**Tuning the strain normal to the plane of ZrSnO3 (R3m) by biaxial strain in the (0001) plane**

At which biaxial strain in the (0001) plane does the strain normal to the plane of ZrSnO3 (R3m) come to 0.48 %, within 0.10 %? We answer this with calculations using r2SCAN in the unnamed plane-wave code. We restrict the calculations to the settings -1, -0.5, +0.5 and +1 %, since the setup admits no others.

We start at -1 % and obtain 1.08 %. The current value is too high. Since a crystal that is stretched in a plane usually gets thinner across it, the search moves to -0.5 %, which gives 0.54 %. This is close enough to the target of 0.48 %, and the protocol ends after two runs.